## SrF2 (fluorite): pressure needed for a given Poisson's ratio

The pressure is sought at which the Poisson's ratio of SrF2 (fluorite) comes to 0.36, to within 0.01. Runs use PET-OMAD-S with UPET 0.3.1. Calculations are available only at 0, 3, 6 and 12 GPa.

At 0 GPa, the starting point, the result is 0.29. Because the first run, at the end of the range, gave too low a value, all remaining candidates lie on one side. The next is 3 GPa, with a result of 0.31. The last two results, joined by a straight line, point to about 10.5 GPa. At 12 GPa, the nearest setting, the result is 0.36. With this run the target of 0.36 is reached within the tolerance, after three runs in all.